**Selection by work function from films with (010) faces that contain molybdenum**

Which of 16 films with (010) faces that contain molybdenum has a work function of 4.67 eV, within 0.06 eV? Work function is calculated for one candidate at a time with PBEsol in Quantum ESPRESSO.

The table lists the mean nearest-neighbour distance of every candidate, taken from earlier calculations.

| candidate | crystal structure | film | mean nearest-neighbour distance (Å) |
|---|---|---|---|
| WMo(010) | Cmme | 4.4 Å | 2.56 |
| Nb2WMo(010) | Cmmm | 9.1 Å | 2.71 |
| ZrHfMo2C4(010) | C2/m | 6.3 Å | 2.08 |
| Ti3MoN2(010) | Imm2 | 4.2 Å | 2.00 |
| W3MoSi8(010) | Immm | 7.8 Å | 2.54 |
| TiMoSi2(010) | P2_1/m | 8.0 Å | 2.46 |
| Hf2TiMoC4(010) | C2/m | 6.3 Å | 2.06 |
| WMoSi3Ge(010) | Amm2 | 4.6 Å | 2.53 |
| Ti2Cr3Mo5(010) | – | 11 Å, Ti at the surface | 2.57 |
| HfMoSi(010) | Pnma | 6.9 Å | 2.55 |
| NbW2Mo(010) | Cmm2 | 4.5 Å | 2.57 |
| WMo2(010) | Fmmm | 11.1 Å | 2.66 |
| Li2VMoO4(010) | C2/m | 6.9 Å | 1.95 |
| V2Cr3Mo5(010) | – | 11 Å, V at the surface | 2.55 |
| TiTaMo2(010) | – | 9 Å, Ta at the surface | 2.64 |
| TaNbW2Mo2(010) | Amm2 | 6.8 Å | 2.71 |

Trend used for selection, valid for films with (010) faces that contain molybdenum: a larger mean nearest-neighbour distance usually goes with a larger work function, according to earlier results. Candidate 1: HfMoSi(010), result 4.04 eV. This is too low, so a crystal with a larger mean nearest-neighbour distance is next: Nb2WMo(010), with 2.71 Å. It gives 4.64 eV. This crystal fits the search, which ends after two runs.